**Locating a prescribed minimum direct gap within crystals of three elements**

Target: a minimum direct gap of 4.414 eV, within 0.100 eV. Candidates: 11 crystals of three elements. Method: HSE06@PBE in GPAW 26.7.0, one candidate per run. The geometries had been relaxed with rev-vdW-DF2 before the present calculations. Candidates, with their mean atomic mass as already known:

| candidate | structure | mean atomic mass (u) |
|---|---|---|
| ZnGeO2 | P4mm | 43 |
| Pb8SeS7 | Fmm2 | 123 |
| Ge2IN | Pmn2_1 | 72 |
| W4Te5Se3 | Pm | 134 |
| TlGeF3 | P2_1/m | 67 |
| ZnSnSe2 | R3m | 86 |
| Ag2TeO3 | Pma2 | 65 |
| GeSnSe2 | Pma2 | 87 |
| LiAsO2 | P4mm | 28 |
| SnIBr | P3m1 | 109 |
| HfCdCl6 | R-3m | 63 |

Earlier results for crystals of three elements show that those with a higher mean atomic mass mostly have a smaller minimum direct gap. This guides the choice of candidates. First, HfCdCl6 is calculated. Result: 5.421 eV. Above target, so the next candidate is ZnSnSe2, with a higher mean atomic mass of 86 u. It gives 1.010 eV. Linear estimate from the last two results: a mean atomic mass of about 68 u. The closest remaining candidate is TlGeF3, at 67 u. Result: 4.433 eV. With this result inside the tolerance, the crystal is identified and the search is complete after three runs.